Among 10 crystals of space group I4mm, I looked for one with a volume per atom of 14.50 Å³, within 0.30 Å³, calculating the volume per atom with MACE-MPA-0 in MACE for one candidate at a time. The mean atomic mass is already known for every candidate and is listed below:

```
candidate   mean atomic mass (u)
YZnPt                        116
SnPb2TeSe2                   136
MnFeCo                        57
Ba3NbRhO7                     60
Ta3W4                        183
ReWMo2O12                     47
RbLaIrO4                      69
GdInCuO4                      57
CoNiMoSi6                     42
HfCuPbO4                      73
```

For crystals of space group I4mm, earlier results indicate that the volume per atom is mostly larger where the mean atomic mass is higher. The choice of candidates followed this. The first candidate was MnFeCo, for which the volume per atom came out as 11.19 Å³. As the value was too low, I moved to RbLaIrO4, whose mean atomic mass of 69 u is higher. It gave 14.67 Å³. This crystal is therefore the one sought, found after two runs.